Suppose we want the lattice parameter b of WMoO6 (Amm2) to be 5.5832 Å, give or take 0.0050 Å. What pressure is needed? Calculations with vdW-DF2, using SIESTA 5.4.2, will tell us. We are limited to a fixed set of settings here, namely 0, 1.5, 3, 4.5 and 6 GPa, so no other values can be chosen.

At 4.5 GPa, the first run comes out at 5.5389 Å. At the moment the value is too low. It helps to recall that pressure usually shortens the lattice parameters. Following this, we choose 3 GPa, and the result is 5.5591 Å. The last two runs define a straight line, which crosses the target near 1.2 GPa. The closest setting on offer is 1.5 GPa. It gives 5.5822 Å. This is within the tolerance, so the search ends here.